Pressure needed for a chosen mean nearest-neighbour distance in BaLiF3 (cubic perovskite)

The aim here is to find the pressure at which BaLiF3 (cubic perovskite) has a mean nearest-neighbour distance of 2.0835 Å, give or take 0.0030 Å. Each run uses PBEsol in VASP. Runs can be done only at 0, 2, 4, 6 and 8 GPa, and at no other settings.

Run one is at 0 GPa and comes out at 2.1413 Å. The current value is too high. It is known that pressure usually brings the atoms closer together, so 2 GPa is the sensible next setting. It gives 2.1243 Å. A linear estimate from the last two runs points to about 6.8 GPa. The closest setting we can use is 6 GPa, and it gives 2.0955 Å. The last two runs, joined by a straight line, suggest about 7.7 GPa. At 8 GPa, the nearest setting on offer, the result is 2.0831 Å. This is close enough to 2.0835 Å, and the search ends.